I searched for the strain along [001] under uniaxial stress at which the calculated volume per atom of B2PN (P-4m2) equals 8.97 Å³ within 0.01 Å³. All runs used r2SCAN in GPAW. Only a fixed set of settings could be run, namely 0, +1.5, +3 and +4.5 %.

I began at +1.5 %, which gave 8.79 Å³.

It is known that stretching a crystal usually gives it more volume. Because the current value was too low, this pointed to +4.5 % as the next setting, and the run there gave 8.97 Å³. The result meets the target of 8.97 Å³ within the tolerance, which ended the search after two runs.